**Finding a crystal with a chosen density among crystals of space group I-4m2 that contain antimony**

The task is to find, among 13 crystals of space group I-4m2 that contain antimony, one whose density is 5.30 g/cm³ to within 0.03 g/cm³. Each candidate is calculated in turn with PET-MAD-S 1.6+D3(BJ) in UPET. To guide the search we use the mean atomic mass, already known for each candidate and listed below.

| candidate | mean atomic mass (u) |
|---|---|
| AlIn2Sb3 | 103.7 |
| AlGa2Sb3 | 88.6 |
| In5SbP4 | 82.0 |
| Al2InSb3 | 89.0 |
| Ga3In2Sb5 | 104.8 |
| Al2Ga3Sb5 | 87.2 |
| Al3Sb2P | 59.2 |
| AlB2Sb3 | 69.0 |
| AlGa3In4Sb8 | 104.3 |
| Al2In3Sb5 | 100.7 |
| Al3GaIn4Sb8 | 99.0 |
| In5SbAs4 | 99.6 |
| Al2B3Sb5 | 69.5 |

Earlier results for crystals of space group I-4m2 that contain antimony suggest a trend: a higher mean atomic mass usually comes with a higher density. The choice of candidates follows this trend.

The search starts at Al2InSb3, and the density we obtain is 4.81 g/cm³. The result is below the target, so the next candidate should have a higher mean atomic mass. We take Ga3In2Sb5, whose mean atomic mass is 104.8 u, and get 5.65 g/cm³. A linear estimate from the last two results points to a mean atomic mass near 98.2 u. The closest remaining candidate is Al3GaIn4Sb8 (99.0 u), which gives 5.21 g/cm³. Fitting a straight line through the last two points, we aim for a mean atomic mass of about 100.2 u. That leads us to Al2In3Sb5 (100.7 u), which gives 5.20 g/cm³. The result for Al2In3Sb5 moved away from the target, against the rule of thumb. So mean atomic mass is not all that counts, and we carry on with the search. Since we are below the target, we move to a higher mean atomic mass. The candidate is AlIn2Sb3 (103.7 u), and it gives 5.29 g/cm³. This result agrees with 5.30 g/cm³ within the tolerance, and the search ends with this crystal after five runs.